### A target effective electron mass among crystals of space group Pmn2_1

This section looks for a crystal among 8 crystals of space group Pmn2_1 whose effective electron mass is 0.189 mₑ, give or take 0.009 mₑ. Candidates are calculated one by one with GLLB-SC in GPAW. The crystal structures had been relaxed beforehand with PBEsol.

The band gap of every candidate is already known from earlier calculations. The table below collects these values.

```
candidate  band gap (eV)
GaAlN2             4.662
GePbSeS            0.826
CdHgS2             1.124
Al2SbAs            1.558
GeSnO4             2.920
TiGeO4             3.590
LiBiTeSe           1.524
ZnHgS2             1.439
```

Among crystals of space group Pmn2_1, earlier results indicate that the band gap and the effective electron mass tend to rise together. This is used to guide the choice.

First up is Al2SbAs, which gives 0.349 mₑ.

The last result is too high, which points to a crystal with a smaller band gap. For GePbSeS, with 0.826 eV, we get 0.184 mₑ.

This is the crystal we were looking for, so the search stops here.